For GaCuO2 (R-3m), the share of Ga replaced by Al is sought that yields a lattice parameter c of 16.9316 Å, with a tolerance of 0.0100 Å. Answers are obtained from PBEsol calculations carried out with VASP. Calculations could be carried out only at 0, 33.3, 66.7 and 100 %.

An initial calculation at 33.3 % yields 17.0697 Å. The result exceeds the target. As the direction of the dependence is not yet known, a further run at 0 % is performed, yielding 17.1430 Å.

A straight line through the last two runs reaches the target at approximately 96 %. The nearest available setting, 100 %, gives 16.9271 Å. The result agrees with the target of 16.9316 Å within the tolerance, which concludes the search.